**Volume per atom of SiGe9 (R3m) as a function of strain along [11-20] under uniaxial stress**

At which strain along [11-20] under uniaxial stress does the volume per atom of SiGe9 (R3m) reach 23.254 Å³, within 0.020 Å³? MACE-MPA-0 calculations in MACE 0.3.16 answer this. The answer is limited to the computed settings, which are -2, -1, 0, +1 and +2 %.

First run: 0 %, giving 23.031 Å³.
So far the value is too low. It is known that stretching a crystal usually gives it more volume. Accordingly +2 % is tried next and yields 23.262 Å³.
With this run the target of 23.254 Å³ is reached within the tolerance, after two runs in all.
Interpolating between runs gives about +1.93 % for exactly 23.254 Å³.